## Density of NiPdO2 (R-3m) as a function of biaxial strain in the (0001) plane

At which biaxial strain in the (0001) plane does the density of NiPdO2 (R-3m) come to 7.94 g/cm³, within 0.01 g/cm³? Calculations with PBEsol in the unnamed code are used to answer this. No runs can be made at settings other than -1, -0.5, 0, +0.5 and +1 %.

At −0.5 %, the first calculation gives 7.90 g/cm³.

The value so far is too low. Since stretching a crystal usually lowers its density, the next setting is −1 %, which gives 7.96 g/cm³. The target of 7.94 g/cm³ lies between the results for the neighbouring settings −1 % and −0.5 %. Neither result is within the tolerance, so the search ends without a match. The closest is −1 % at 7.96 g/cm³, and linear interpolation places the target near −0.83 %.